### Target band gap: a search among crystals of space group P-43m

Among 15 crystals of space group P-43m, we look for one whose band gap lies within 0.10 eV of 1.61 eV. The calculations use VASP 6.6.1 at the r2SCAN level, one candidate at a time. The formation energy of each candidate is known from earlier calculations and is listed below.

| candidate | formation energy (eV/atom) |
|---|---|
| Mg3ZnSe4 | -1.3026 |
| Si3Ge4Sn | 0.0650 |
| Rb4MoS4 | -1.0930 |
| Ge7Sn | 0.0347 |
| Mg3Cd3As4 | -0.3248 |
| Hg4Te3S | -0.1713 |
| Zn3PbTe4 | -0.3954 |
| VCu3S4 | -0.7307 |
| AlIn3Sb4 | -0.2413 |
| Cu7Ag4AuSn4 | 0.0924 |
| TaCu3S4 | -0.7339 |
| Mg4Te3Se | -1.1461 |
| Mg3ZnTe4 | -0.9217 |
| NiCu4Pd7Sn4 | -0.3393 |
| Zr3SiO8 | -3.5840 |

The choice of candidate is guided by earlier results for crystals of space group P-43m: in these, the formation energy and band gap mostly move in opposite directions, so a higher formation energy points to a smaller band gap.

The calculation for Rb4MoS4, the first candidate, yields a band gap of 0.82 eV.

The last result is short of the target, so the search moves to Mg3ZnSe4, which has a lower formation energy (-1.3026 eV/atom). It returns 2.81 eV.

As the value exceeds the target, a crystal with a higher formation energy is chosen next. This is Mg4Te3Se, at -1.1461 eV/atom, and the result is 2.72 eV.

The search ends here without a match. On the basis of the results so far and the rule guiding the search, the wanted crystal should have a formation energy between -1.1461 eV/atom and -1.0930 eV/atom, but none of the candidates not yet calculated falls in that range. The closest result was that of Rb4MoS4, at 0.82 eV.